Question: which pressure gives Sb (Pm-3m) a change in volume per atom of -3.101 %, to within 0.300 %? Runs with Quantum ESPRESSO at the PBE+D3(BJ) level settle it. The possible settings are 2, 4, 6 and 8 GPa, and no others.

The run at 6 GPa comes first and gives -7.730 %. The value is too low. With only one point, the direction is unclear, so we try 4 GPa, which gives -5.533 %. From a straight line through the last two runs, the estimate is 1.8 GPa. The run at 2 GPa, nearest to it, gives -2.926 %. The result is within tolerance, which ends the search after three runs.